The strain along [1-100] under uniaxial stress at which the density of Hf2Ti2WC5 (R3m) reaches 10.651 g/cm³ within 0.007 g/cm³ is sought. It is determined by PBEsol calculations with VASP. Calculations can be carried out only at 0, +0.75, +1.5 and +2.25 %.

The calculation at +1.5 % yields 10.555 g/cm³. It is known that stretching a crystal usually lowers its density. With the current value too low, 0 % was therefore chosen next, and 10.646 g/cm³ was obtained. Since the target is reached within the tolerance, the search is complete.